### Finding the biaxial strain in the (10-10) plane that gives LiNbO3 (R3c) a target mean nearest-neighbour distance

The aim of this search is to find the biaxial strain in the (10-10) plane at which the mean nearest-neighbour distance of LiNbO3 (R3c) reaches 1.9061 Å, within 0.0006 Å. Each run is an LDA calculation in SIESTA. No run can be made at settings other than -1.5, -1, -0.5 and 0 %.

The first run, at 0 %, gives 1.9136 Å.

The next setting follows from the fact that stretching a crystal usually moves its atoms apart. Since the value so far is too high, the run is made at -1 %, and the result is 1.9061 Å. With this result inside the tolerance, the workflow stops, having used two runs in total.